Which of 12 crystals that contain nitrogen has a Young's modulus of 390.3 GPa, within 10.0 GPa? We calculate the Young's modulus for one candidate at a time with MACE-MPA-0 in MACE.

Before starting, we gather the formation energies of the candidates from earlier calculations, as shown in the table below.

| candidate | formation energy (eV/atom) |
|---|---|
| Nb3CN2 (R32) | -0.735 |
| ZrSi3GeSnN8 (Pm) | -0.601 |
| In3SbPN (Imm2) | 0.062 |
| Cr8CN3 (C222) | -0.263 |
| Nb2MoCN2 (I4/mmm) | -0.603 |
| Sc3Ga2N5 (C2/m) | -1.158 |
| Sc7ZrN8 (Fm-3m) | -1.969 |
| InAlN2 (P4/mmm) | -0.249 |
| V8CN (P4/mmm) | -0.311 |
| Ni4N (P-43m) | 0.219 |
| Ca3AlN3 (P4/mmm) | -0.829 |
| ZrTaNb2N4 (R-3m) | -1.146 |

Among crystals that contain nitrogen, a higher formation energy has mostly gone together with a lower Young's modulus in earlier results. This helps us decide which candidate to try.

For the first candidate, InAlN2, the calculation gives 314.5 GPa.

Since this falls short, the next candidate should have a lower formation energy. We take Nb2MoCN2, with -0.603 eV/atom, and get 221.2 GPa.

With Nb2MoCN2, the result went away from the target, contrary to the rule of thumb. Clearly the formation energy is not the whole story, but we continue. To bring the result up, we choose Sc3Ga2N5, whose formation energy is lower at -1.158 eV/atom. The calculation gives 268.1 GPa.

Too low, so we move to a lower formation energy and try Sc7ZrN8 (-1.969 eV/atom). Its result is 394.0 GPa.

With this result inside the tolerance, the search has found its crystal after four runs.